**Search over thickness of a film with (110) faces for a given electron affinity of GaAlAs2 (I-42d)**

For GaAlAs2 (I-42d), the thickness of a film with (110) faces is sought at which the electron affinity equals 5.02 eV within 0.03 eV. The search uses PBEsol as implemented in GPAW 26.7.0. Runs may be carried out at 6, 10, 14 and 18 Å, and at no other settings.

Starting at 18 Å yields 4.32 eV. The first run was made at one end of the range of settings, and its value came out too low. Only settings on one side of it therefore remain, so 14 Å was run next, giving 4.43 eV. The last step went the right way but not far enough, so the next run is at 6 Å, further on. It gives 5.02 eV. This falls within tolerance, so the search is complete after three runs.